**Elastic constant C33 of GaBAs2 (R3m) as a function of biaxial strain in the (0001) plane**

The aim was to find the biaxial strain in the (0001) plane that brings the elastic constant C33 of GaBAs2 (R3m) to 227.0 GPa, within 0.6 GPa. I calculated it with PBEsol in Quantum ESPRESSO. My runs can be set up at -2.25, -1.5, -0.75 and 0 % and nowhere else.

A first calculation at −0.75 % gives 234.1 GPa. That is too high, and one run does not show which way to go, so I made a second run at −1.5 %. It gives 235.8 GPa. The last step went the wrong way, so I ran 0 %, on the other side. It gives 227.3 GPa. That result lies close enough to the target of 227.0 GPa, and the search stops after three runs.